We searched for the strain along [100] under uniaxial stress that gave Y2TaNbO8 (C2) a density of 6.667 g/cm³, within 0.005 g/cm³. The calculations used PBEsol in VASP 6.6.1. Runs were possible only at -2.4, -1.2, 0, +1.2 and +2.4 %.

The search began at 0 %, which gave 6.643 g/cm³. The current value was too low. The next step followed from the fact that stretching a crystal usually lowers its density. We chose −2.4 %. It gave 6.698 g/cm³.

From the last two runs, a straight line gave about −1.0 %. We took −1.2 %, the closest available. It gave 6.669 g/cm³. The target was 6.667 g/cm³, and this result fell within the tolerance. The search ended.

The table below lists all runs in the order they were made.

| strain (%) | density (g/cm³) |
|---|---|
| 0 | 6.643 |
| −2.4 | 6.698 |
| −1.2 | 6.669 |